### Selection of a crystal from crystals of space group Imm2 by its minimum optical phonon frequency

Target: a minimum optical phonon frequency of 75.84 cm⁻¹, within 3.00 cm⁻¹. Candidates: 10 crystals of space group Imm2. Each is calculated in turn with r2SCAN in the unnamed plane-wave code. The candidates and their known mean atomic masses are as follows.

| candidate | mean atomic mass (u) |
|---|---|
| Al2Ga3Sb5 | 87.2 |
| CuSi2P3 | 35.4 |
| Cd3TeSeS | 96.0 |
| Ga2InP3 | 57.9 |
| Zn3TeSeS | 72.5 |
| Ga2InN3 | 49.4 |
| Ga5AsP4 | 54.7 |
| Ga2Te3 | 104.4 |
| Mg2Zn2CdTe5 | 93.0 |
| Hg3TeSeS | 140.1 |

Earlier results cover crystals of space group Imm2. Within this group, the minimum optical phonon frequency is mostly lower when the mean atomic mass is higher. This trend guides the next choice. First, Zn3TeSeS is tried. Its minimum optical phonon frequency is 59.03 cm⁻¹. Since the value is too low, Ga5AsP4 follows. Its mean atomic mass of 54.7 u is lower. The calculation gives 77.88 cm⁻¹. This is the crystal looked for. The search concludes.